To see where the band gap of GaS (P6_3/mmc) comes to 1.87 eV within 0.04 eV, I varied the number of layers and calculated each case with PBE+D3(BJ) in Quantum ESPRESSO. Of all the settings, only 1, 2, 3 and 4 layers are open to me for runs.

I started at 2 layers and got 2.10 eV.
That is too high, and from one run I couldn't tell which way to go, so I tried 1 layer next. It gave 2.55 eV.
That moved away from the target. I switched to 4 layers, on the other side, and got 1.78 eV.
With 2 layers and 4 layers on either side of the target, the next run was at 3 layers. It gave 1.89 eV.
That falls within the tolerance, so I did not need further runs. It took four runs in all.